The pressure needed for a given shortest interatomic distance of Ir (fcc)

Calculations with PBEsol in the unnamed plane-wave code are used to find at which pressure the shortest interatomic distance of Ir (fcc) equals 2.664 Å, within 0.003 Å. Calculations are available only at -2, -1, 0, 0.9, 2.1, 4.5, 9, 15, 22.5 and 30 GPa.

The search begins at 4.5 GPa, which gives 2.698 Å. The value found up to this point is too high. Pressure usually brings the atoms closer together, so the search moves to 30 GPa, where the result is 2.650 Å. Drawing a straight line through the last two results puts the target near 22.56 GPa. The run is made at 22.5 GPa, the nearest available setting, and gives 2.663 Å. The target is reached within the tolerance, and the search finishes here.